# Target density for NbRuN2 (P3m1): a scan over pressure

This search looks for the pressure that brings the density of NbRuN2 (P3m1) to 7.499 g/cm³. A deviation of up to 0.020 g/cm³ is accepted. All runs use PET-OMAD-S in UPET 0.3.1. Only the settings 0, 3, 6 and 9 GPa were available for the runs.

A first calculation at 3 GPa returns 7.606 g/cm³.

The value obtained so far is too high. Since pressure raises the density, the search moves to 0 GPa. This run gives 7.501 g/cm³.

The tolerance is met, and the search stops after two runs.